# Se2C (Pa-3): setting the effective hole mass by adjusting the pressure

To find the pressure at which Se2C (Pa-3) has an effective hole mass of 0.948 mₑ (within 0.020 mₑ), I did a series of GLLB-SC runs with GPAW 26.7.0. These calculations start from structures relaxed earlier with r2SCAN+rVV10. The set-up only allows runs at 0, 0.5, 1, 1.5 and 2 GPa, so I can't check any intermediate values.

A first calculation at 0 GPa came out at 1.260 mₑ.

The first run used a setting at one end of the range, and its result was too high. That leaves only the settings on one side, so I tried 1 GPa next, which gave 1.030 mₑ.

A straight line through the last two runs reaches the target at about 1.36 GPa. The nearest available setting is 1.5 GPa, which gave 0.961 mₑ.

That falls within the tolerance, so no further runs were needed.